We want to find the share of P replaced by As at which NbP (I4_1md) has a density of 7.73 g/cm³, give or take 0.08 g/cm³. To get there we run PBEsol calculations in the unnamed plane-wave code. The settings we can run are 0, 25, 50, 75 and 100 %, and those are the only ones available to us.

The first run is at 25 %, and it gives 7.02 g/cm³. The result is too low, and we need a second point to know which way to move. At 50 % we get 7.41 g/cm³. Putting a straight line through the last two results puts the target at roughly 71 %. The closest setting is 75 %, and there we get 7.78 g/cm³. This result is close enough to the target of 7.73 g/cm³, which ends the search.